The aim here is to identify, among 14 crystals of space group Pnma that contain sulfur, a crystal whose density equals 6.533 g/cm³ within 0.100 g/cm³. Candidates are calculated one after another with PBE in GPAW. For each candidate, the mean atomic mass is already available and is listed below.

| candidate | mean atomic mass (u) |
|---|---|
| Na2S | 26.01 |
| CuAsS | 56.84 |
| BaZrS3 | 64.95 |
| VS | 41.50 |
| NaAgS | 54.31 |
| TaTlS3 | 96.30 |
| ZnSO4 | 26.91 |
| CdSbS2Cl | 66.75 |
| SnAs2S4 | 56.68 |
| PbAs2S4 | 69.33 |
| AgBiS | 116.30 |
| FeS | 43.95 |
| GeAs2S4 | 50.10 |
| SnS | 75.38 |

In earlier results for crystals of space group Pnma that contain sulfur, the mean atomic mass and the density mostly rise together, those with a higher mean atomic mass having a higher density. This serves as a guide to the choice.

The first candidate is ZnSO4, for which the density comes out as 3.718 g/cm³. This result is too low, so a crystal with a higher mean atomic mass is taken next: PbAs2S4, with a mean atomic mass of 69.33 u. It gives 4.888 g/cm³. Being too low, this value points to a crystal with a higher mean atomic mass. TaTlS3, with 96.30 u, is calculated next and gives 6.543 g/cm³. This crystal thus satisfies the criterion, and the search ends here.